### Adjusting share of Ti replaced by Zr to set the mean nearest-neighbour distance of Sc4Ti3O12 (R-3)

The question was at which share of Ti replaced by Zr the mean nearest-neighbour distance of Sc4Ti3O12 (R-3) reached 2.015 Å, within 0.004 Å. It was answered with PBE calculations in VASP. Runs were available for 0, 33.3, 66.7 and 100 %, and only for these.

The search began at 66.7 %, which gave 2.061 Å. Since the result was too high and a single run gave no direction, a second run followed at 33.3 %. The result was 2.014 Å. The result lay within the tolerance of the target, so no further runs were made.